A series of PBEsol calculations in VASP 6.6.1 was undertaken to establish the biaxial strain in the (001) plane at which the static permittivity of LiH (rock salt) lies within 0.02 of 13.75. Only the settings -2, -1, 0, +1 and +2 % are open to calculation in the present work.

The initial run was made at -2 % and produced 13.70. The starting setting was the most extreme one available. Its value fell short of the target. Settings on the far side do not exist, so the search moved the other way. With 0 %, the value is 14.00. Since the target falls between the values obtained at -2 % and 0 %, an intermediate setting, -1 %, was chosen next. The result was 13.75. This value agrees with the target of 13.75 within the tolerance, and the search ends here.

The following table records each of these runs in the sequence in which it was performed.

```
strain (%),static relative permittivity
-2,13.70
0,14.00
-1,13.75
```